Among 10 indium-doped crystals, we looked for one with a substitution energy of 2.24 eV, allowing 0.20 eV, and evaluated the candidates one by one with PBE in VASP. The distance to the site's neighbours of every candidate is available from earlier calculations and is collected here.

```
candidate  crystal structure                                                               defect  mean distance to neighbours (Å)
LiSi2N3               Cmc2_1                                           In-doped, cell of 36 atoms                             2.08
ZnCdSeS                 P3m1                                           In-doped, cell of 32 atoms                             2.62
Ba2SnO4               I4/mmm                                           In-doped, cell of 35 atoms                             2.18
NaAu2            cubic Laves                                           In-doped, cell of 24 atoms                             2.80
ZnAl4Pd                 I222  In-doped, −1.2% biaxial strain in the (100) plane, cell of 24 atoms                             2.75
SiC                     Imm2                                           In-doped, cell of 30 atoms                             2.24
ScNbSi2O8              I-4m2                                           In-doped, cell of 36 atoms                             1.99
Cr2CuSe4              spinel                                           In-doped, cell of 28 atoms                             2.59
Mg3ZnN                 Pm-3m                                           In-doped, cell of 35 atoms                             3.07
CaCdF4                  R-3m                                           In-doped, cell of 24 atoms                             2.35
```

The choice is guided by earlier results for indium-doped crystals, in which a larger distance to the site's neighbours mostly came with a lower substitution energy.

The search began with In-doped NaAu2, with a result of 0.10 eV. The result is under the target, so the next choice was In-doped Cr2CuSe4, with its smaller distance to the site's neighbours of 2.59 Å. It gives −0.38 eV. Against the rule of thumb, In-doped Cr2CuSe4 took the value further from the target, which shows that the distance to the site's neighbours alone does not decide the outcome. The search went on. Since the result is too low, we chose In-doped SiC, whose distance to the site's neighbours is smaller at 2.24 Å, and obtained 2.24 eV. The target, 2.24 eV, is thus matched within the tolerance, and the search ends with this crystal after three runs.